# Selecting by formation energy among crystals that contain barium

My question here is which of 15 crystals that contain barium reaches a formation energy of -3.238 eV/atom, with a tolerance of 0.100 eV/atom. I answered it by calculating candidates one after another with PBEsol in VASP. The table below gives the volume per atom for each candidate, as obtained in earlier calculations.

| candidate | volume per atom (Å³) |
|---|---|
| Ba2CdTe3 (Pnma) | 36.2 |
| BaCaZrHfO6 (Pmmm) | 14.1 |
| BaNa3Sr2P3 (Amm2) | 25.8 |
| Ba2TaPO6 (P4/mmm) | 13.3 |
| Ba3SO2 (I4/mmm) | 25.5 |
| BaGaAg2 (R-3m) | 25.7 |
| BaTiO3 (R3m) | 12.9 |
| BaPbO3 (cubic perovskite) | 15.8 |
| Ba2Sr2Zr3HfO12 (P4mm) | 14.3 |
| BaCaSn2O6 (I-42m) | 13.4 |
| Ba2HfPbO6 (I4/m) | 14.8 |
| BaAg2As2 (I4/mmm) | 22.7 |
| Ba2CeCrS6 (P4/mmm) | 24.9 |
| Ba4PtO6 (R-3c) | 17.3 |
| BaZnAsI (Pmm2) | 37.7 |

In earlier results for crystals that contain barium, the volume per atom and the formation energy have mostly risen together, a larger volume per atom going with a higher formation energy. I follow this trend in picking the next candidate. The search starts with Ba2CeCrS6. Its formation energy is -1.407 eV/atom. Since the value exceeds the target, the next candidate should have a smaller volume per atom. I chose BaTiO3 (12.9 Å³) and obtained -3.221 eV/atom. With this, I have found the crystal sought. The search took two runs.